Calculations with GPAW, using HSE06@PBE, are performed candidate by candidate in order to find which of 10 films with (11-20) faces has an ionisation energy of 4.61 eV, within 0.10 eV. Before these calculations, the structures were relaxed using PBE.

For each candidate the band gap has been computed before, and the results are set out here.

| candidate | crystal structure | film | band gap (eV) |
|---|---|---|---|
| AlGaB2N4(11-20) | P3m1 | 4.3 Å | 2.8 |
| SiGe5(11-20) | P3m1 | 4.0 Å, H-capped | 2.5 |
| Ag2BrCl(11-20) | R-3m | 8.1 Å | 2.5 |
| Mg3Se2S(11-20) | P3m1 | 6.2 Å | 3.6 |
| ZnSe(11-20) | wurtzite | 4.0 Å | 3.7 |
| CaClF(11-20) | P6_3/mmc | 3.9 Å | 7.3 |
| AlGaInAs3(11-20) | P3m1 | 6.2 Å | 1.0 |
| MgZn2CdO4(11-20) | P3m1 | 5.0 Å | 3.0 |
| BaSrF4(11-20) | R-3m | 6.5 Å | 7.2 |
| CaCd2As2(11-20) | P-3m1 | 8.9 Å | 0.9 |

Earlier results for films with (11-20) faces show that those with a larger band gap mostly have a higher ionisation energy, and this guides the choice of candidate.

1. First in line is ZnSe(11-20), with a calculated ionisation energy of 6.76 eV.
2. As the result exceeds the target, the next candidate should have a smaller band gap. CaCd2As2(11-20), with 0.9 eV, yields 4.56 eV.

The target of 4.61 eV is matched to within the tolerance, and the search among the crystals stops here.